# Tuning the band gap of Al5GaN6 (P3m1) by strain along [0001] under uniaxial stress

For Al5GaN6 (P3m1), we seek the strain along [0001] under uniaxial stress giving a band gap of 3.526 eV, with a tolerance of 0.020 eV, from PBEsol calculations carried out in VASP. Calculations are available only at -1.2, 0, +1.2 and +2.4 %.

A first run at 0 % returns 3.419 eV. This is below the target, and a single run does not show which way to move, so a second run is made at +1.2 %. It gives 3.300 eV.

Drawing a straight line through the last two results gives about -1.1 % for the target. At -1.2 %, the nearest setting available, the result is 3.526 eV. The result meets the target of 3.526 eV within the tolerance, ending the search after three runs.